## Looking through crystals with the Heusler structure for a given density

I used PBEsol in VASP 6.6.1 to find which of 15 crystals with the Heusler structure reaches a density of 5.456 g/cm³. The tolerance was 0.300 g/cm³, and each run covered one candidate.

The mean atomic mass is already known for each candidate. Here it is:

| candidate | mean atomic mass (u) |
|---|---|
| MgZn2Hg | 89 |
| ZnNi2Cu | 62 |
| LiAl2Pd | 42 |
| NaHg2Bi | 158 |
| MnCo2Sb | 74 |
| MgAlIr2 | 109 |
| Cr2CoRh | 66 |
| Ni2MoSn | 83 |
| ZrAlCd2 | 86 |
| MnNi2Sb | 74 |
| TmInCu2 | 103 |
| MnAu2Sn | 142 |
| TaRuGe2 | 107 |
| PrCdAg2 | 117 |
| Li2MgPb | 61 |

For crystals with the Heusler structure, earlier results link the two properties. Those with a higher mean atomic mass mostly have a higher density. I picked candidates on that basis.

I started with MgZn2Hg, which gives 8.416 g/cm³. The result is above the target. I moved to a crystal with a lower mean atomic mass, LiAl2Pd with 42 u. It comes out at 5.024 g/cm³. The last two results, on a straight line, reach the target at a mean atomic mass near 48 u. Among the candidates left, Li2MgPb is nearest with 61 u. It comes out at 5.351 g/cm³. That settles it, after three runs in total.